Target: density of 8.52 g/cm³ for Ni3IrSi2Ge2 (Pm), within 0.01 g/cm³. Setting to vary: biaxial strain in the (001) plane. Calculations with MACE-MPA-0 in MACE 0.3.16. Settings are limited to 0, +1, +2 and +3 %. Other values cannot be run.

At 0 % the value is 8.74 g/cm³. So far the value is too high. We know that stretching a crystal usually lowers its density. That points to +2 %, which gives 8.59 g/cm³. From a straight line through the last two results: about +2.9 %. Nearest setting, +3 %, gives 8.52 g/cm³. Close enough to 8.52 g/cm³. Search done after three runs.

Table of runs, in order:

```
strain (%)  density (g/cm³)
0                      8.74
2                      8.59
3                      8.52
```